Selection of crystals of three elements by band gap

Calculations with G0W0@PBEsol in VASP are made, one candidate after another, to find which of 9 crystals of three elements reaches a band gap of 5.426 eV within 0.100 eV. The crystal structures had previously been relaxed with PBEsol, and these calculations were made on the relaxed structures. The candidates, together with their known mean atomic mass, are as follows:

```
candidate                  mean atomic mass (u)
Tl3SbS3 (R3m)                             118.7
Ga4AsP3 (P-4m2)                            55.8
HfTi3O8 (P2)                               37.5
ScAgSe2 (P-3m1)                            77.7
Mg3CdS4 (P-43m)                            39.2
SiSnC2 (R3m)                               42.7
SnPbO3 (cubic perovskite)                  74.8
CaCN2 (R-3m)                               20.0
LiRhO2 (R-3m)                              35.5
```

The choice follows a trend seen in earlier results for crystals of three elements, in which a higher mean atomic mass mostly goes with a smaller band gap.

Starting with ScAgSe2, one obtains a band gap of 1.403 eV. Since the value is too low, LiRhO2 is calculated next, its mean atomic mass (35.5 u) being lower. The result is 2.551 eV. Being too low, this result points to a crystal with a lower mean atomic mass. The choice falls on CaCN2 (20.0 u), which yields 5.464 eV. This crystal is the one sought, and the search concludes after three runs.